**Picking a crystal by its band gap from crystals that contain nitrogen**

Here the search runs over crystals, not settings: 12 crystals that contain nitrogen, each calculated in turn with HSE06 in VASP, until one has a band gap of 1.07 eV within 0.20 eV. The structures used here come from an earlier relaxation with PBE, a different method.

This table lists the known mean atomic mass of each candidate.

| candidate | structure | mean atomic mass (u) |
|---|---|---|
| Al3In2BN6 | P3m1 | 34 |
| Y2Sc3GaN6 | R3 | 39 |
| AlIn2N3 | P3m1 | 50 |
| HfSiGe4N8 | C2/m | 44 |
| Y4Sc2AlInN8 | Pm | 44 |
| Ge2SiN4 | I-42d | 33 |
| GaAlN2 | R3m | 31 |
| HfMo3N4 | Cmmm | 65 |
| InAlN2 | Pmn2_1 | 42 |
| ZrPbSbN | P3m1 | 109 |
| InAlN2 | R-3m | 42 |
| ScAlN2 | Pna2_1 | 25 |

In earlier results for crystals that contain nitrogen, the band gap mostly falls as the mean atomic mass rises, so a higher mean atomic mass points to a smaller band gap. This guides our choice.

Starting with HfMo3N4, we get a band gap of 0.00 eV. Since the value is too low, the next candidate has a lower mean atomic mass: AlIn2N3 with 50 u, giving 1.02 eV. This is the crystal we were looking for.